At what biaxial strain in the (0001) plane does WS2 (P6_3/mmc) get a density of 8.231 g/cm³, within 0.030 g/cm³? Calculations with PBE+D3(BJ) in GPAW answer that. The available runs are at -2.4, -1.2, 0, +1.2 and +2.4 %, and computing at any other setting was not possible.

I began at 0 % and got 7.888 g/cm³. The value so far is too low. Since stretching a crystal usually lowers its density, the next setting to try is -1.2 %, which gave 8.048 g/cm³. The last two results, joined by a straight line, hit the target at roughly -2.6 %. So next is -2.4 %, giving 8.215 g/cm³. That is within tolerance of the target, so the search stops here.